## The density of TaVC2 (P-6) as we varied the share of Ta replaced by Nb

We used VASP 6.6.1 with PBEsol to work out which share of Ta replaced by Nb gave TaVC2 (P-6) a density of 7.472 g/cm³, allowing 0.200 g/cm³ either way. Only the settings 0, 33.3, 66.7 and 100 % are admissible for the calculations.

To begin with we ran at 100 %, and the result was 6.311 g/cm³.

That first run, at the outermost setting, gave a value that was too low. Nothing lay past it, so we went the other way to 33.3 %, and the result was 8.513 g/cm³.

We drew a straight line through the last two points, which hit the target near 65 %. We ran at 66.7 %, the closest setting we had, and got 7.415 g/cm³.

This result was close enough to the target of 7.472 g/cm³, and the search ended after three runs.